# Finding the wanted formation energy among crystals that contain vanadium

Goal: among 12 crystals that contain vanadium, one with a formation energy of -0.19 eV/atom, within 0.02 eV/atom. The formation energy is calculated per candidate with r2SCAN in the unnamed plane-wave code. The following table gives the volume per atom of the candidates, taken from earlier calculations.

| candidate | structure | volume per atom (Å³) |
|---|---|---|
| V2Pb3O7 | I4/mmm | 12.68 |
| V7Ir | I4/mmm | 13.20 |
| Ti2VMoSi4 | Pmm2 | 14.30 |
| TiV2C2 | R-3m | 10.57 |
| TaNbV2C4 | P4/mmm | 10.20 |
| ZrVC2 | P4/mmm | 11.10 |
| VMo3 | Immm | 15.00 |
| VRh8 | I4/mmm | 13.60 |
| VCoSi2 | Pmmm | 11.48 |
| VWCN | R3m | 9.77 |
| VWPC | R3m | 12.08 |
| V6SnSb | Pm-3 | 14.89 |

Among crystals that contain vanadium, a larger volume per atom has mostly gone with a higher formation energy in earlier results. The search uses this to choose candidates.

Starting with TaNbV2C4, we get -0.59 eV/atom. This is too low, so the next candidate has a larger volume per atom: VWPC, with 12.08 Å³. It gives -0.34 eV/atom. The last two results, joined by a straight line, point to a volume per atom near 13.21 Å³. Running V7Ir, whose volume per atom of 13.20 Å³ is the nearest among those left, gives -0.31 eV/atom. The value is too low. Ti2VMoSi4, with a larger volume per atom of 14.30 Å³, comes next and gives -0.36 eV/atom. Ti2VMoSi4 went the wrong way relative to the target. The volume per atom does not tell the whole story, so the search continues. We need a higher value and therefore a larger volume per atom. The next candidate, VMo3 (15.00 Å³), yields -0.11 eV/atom. A straight line through the last two results puts the target at a volume per atom of about 14.78 Å³. Of those left, V6SnSb comes nearest (14.89 Å³), and it gives -0.20 eV/atom. This is the crystal the search was looking for.